At which biaxial strain in the (001) plane does the density of BaCaSn2O6 (P4/mmm) come to 6.43 g/cm³, within 0.01 g/cm³? Calculations with rigid-ion Morse in LAMMPS answer this. The available settings are limited to -2.4, -1.6, -0.8 and 0 %, and no runs are possible between or beyond them.

We start at 0 %, which gives 6.29 g/cm³. The value so far is too low. Since stretching a crystal usually lowers its density, the next run moves to -0.8 %, which gives 6.36 g/cm³. From the last two runs, a linear estimate places the target near -1.60 %. The run at -1.6 %, the nearest available setting, gives 6.43 g/cm³. At -1.6 %, the result is 6.43 g/cm³, which meets the target. The search took three runs.